The density of crystals of space group Cmmm: selecting a candidate with a desired value

To find a crystal with a density of 8.0 g/cm³, within 0.4 g/cm³, among 14 crystals of space group Cmmm, the candidates are calculated successively with PET-OMat-S in UPET 0.3.1.

Each candidate is listed below with its mean atomic mass, which does not need to be calculated.

```
candidate  mean atomic mass (u)
Y3TiN4                     46.3
PtRuS4                     70.7
Ge3SnO8                    38.7
Al2AgAu                    89.7
FePd3                      93.8
MgIn2Sn                    93.2
ZrHfTi2N4                  52.7
Li2CoCl4                   30.7
NbW3                      161.1
Hf2TiC3                    73.5
TiNb3Ru4                   91.4
NbAl6W                     54.8
MoSeO4                     39.8
Ta3Ga                     153.1
```

Among crystals of space group Cmmm, a higher mean atomic mass has in earlier results mostly gone together with a higher density. The search draws on this tendency.

The first candidate is Ge3SnO8, for which the density comes out as 6.1 g/cm³. To raise the result, the search moves to a higher mean atomic mass, selecting ZrHfTi2N4 (52.7 u). The value obtained is 8.0 g/cm³. Accordingly, this is the crystal that was looked for, and no further candidates need be examined.